The task is to find the biaxial strain in its plane at which the mean nearest-neighbour distance of SnSe2 (single layer) reaches 2.743 Å, within 0.002 Å. Calculations with PBEsol in VASP answer this. Calculations are available only at -1.5, 0, +1.5 and +3 %.

The search starts at +1.5 %. The result is 2.726 Å. A result that is too low calls for a change of setting. The change is chosen because stretching a crystal usually moves its atoms apart. +3 % is taken next. It yields 2.742 Å. The target of 2.743 Å is reached within the tolerance. The search ends after two runs.